The question here is at which biaxial strain in the (100) plane the mean nearest-neighbour distance of HfSnO4 (Cmmm) reaches 2.072 Å, within 0.001 Å, and we answer it with AM05 calculations in SIESTA 5.4.2. Now, runs can be done at -0.8, 0, +0.8 and +1.6 %, but not at any other setting.

The first run is at +0.8 %, and it comes out at 2.090 Å. The value so far is too high, and since stretching a crystal usually moves its atoms apart, the next setting to try is 0 %, which gives 2.082 Å. From the last two runs, a straight line suggests about -1.00 %. So -0.8 % is next, being the nearest we have, and it comes out at 2.072 Å. This lands close enough to 2.072 Å, so we are done after three runs.